This entry records a search among 15 crystals that contain indium for one with a band gap of 3.23 eV, to within 0.10 eV. Candidates are calculated one after another using G0W0@PBE in VASP. The geometries were not relaxed in these calculations but taken from an earlier relaxation with PBE.

The following table gives the known mean atomic mass of each candidate.

| candidate | structure | mean atomic mass (u) |
|---|---|---|
| GaIn3P4 | P-43m | 67.26 |
| InP | R-3m | 72.90 |
| YScIn2N4 | Pmm2 | 52.44 |
| AlInO3 | Cc | 37.96 |
| InBN2 | P-4m2 | 38.41 |
| InAlSb2 | R3m | 96.33 |
| Al2InN3 | P-3m1 | 35.13 |
| GaInP2 | Pmn2_1 | 61.62 |
| ScInCdC2 | P-4m2 | 59.24 |
| AlGa2InP4 | Cm | 50.64 |
| GaInS3 | R32 | 56.14 |
| Al2GaInN4 | I-4 | 36.82 |
| YInN2 | R-3m | 57.94 |
| InBN2 | Cm | 38.41 |
| Ga3InP4 | P3m1 | 55.99 |

For crystals that contain indium, previous results indicate that the band gap is mostly smaller when the mean atomic mass is higher. This is used to order the candidates.

The search began with ScInCdC2. Its band gap came out as 0.58 eV.

As the value is too low, the search moved to a lower mean atomic mass, choosing Al2InN3 (35.13 u). The calculation gave 3.29 eV.

The result matches the target of 3.23 eV, so this is the crystal that was looked for. The search took two runs.